To locate the biaxial strain in the (0001) plane at which Al2SbAs (P3m1) attains a volume per atom of 25.138 Å³ within 0.060 Å³, we performed PBEsol calculations in the unnamed code at several settings. Only the settings -3, -2, -1 and 0 % are admissible in the runs, which means that the search proceeds over these values alone.

The search opens with a run at 0 %, which gives 25.906 Å³. As the current result is too high and stretching a crystal usually gives it more volume, the search continues on the side this indicates, with −1 %. That run gives 25.516 Å³. A linear estimate based on the two latest runs puts the target near −2.0 %. Running at −2 %, the nearest available setting, we obtain 25.130 Å³. That is close enough to the target, so the search stops at this point, having taken three runs.